### Setting biaxial strain in the (10-10) plane to obtain a target volume per atom for Al3Cu2 (P-3m1)

Runs with PBEsol in SIESTA were made to find the biaxial strain in the (10-10) plane at which Al3Cu2 (P-3m1) had a volume per atom of 14.529 Å³, within 0.020 Å³. Calculations could be carried out only at -1.6, -0.8, 0, +0.8 and +1.6 %.

Starting at 0 %, the calculated value was 14.712 Å³. Because stretching a crystal usually gives it more volume, a result that was too high indicated which side to search next. The workflow ran -0.8 % and obtained 14.587 Å³. The previous step moved in the right direction without reaching the target, so the search continued at -1.6 %, which gave 14.484 Å³. No setting satisfied the tolerance. The results for the neighbouring settings -1.6 % and -0.8 % enclosed the target of 14.529 Å³, and the closer one was for -1.6 %, at 14.484 Å³. A straight line through both results crossed the target at about -1.25 %.